### TaVSe5 (I4mm): adjusting pressure to reach a required mean nearest-neighbour distance

Problem: determine the pressure that gives TaVSe5 (I4mm) a mean nearest-neighbour distance of 2.3273 Å ± 0.0030 Å. Method: rev-vdW-DF2, as run in CP2K. Calculations are available only at the following settings: 0, 1, 2 and 4 GPa.

Starting at 0 GPa, the calculation gives 2.3599 Å. So far the value is too high. It is known that pressure usually brings the atoms closer together. The search therefore moves to 1 GPa, with the result 2.3425 Å. The last two results, joined by a straight line, meet the target at about 1.9 GPa. At 2 GPa, the available setting closest to this, the result is 2.3265 Å. The target is reached within the tolerance after three runs, and the search ends here.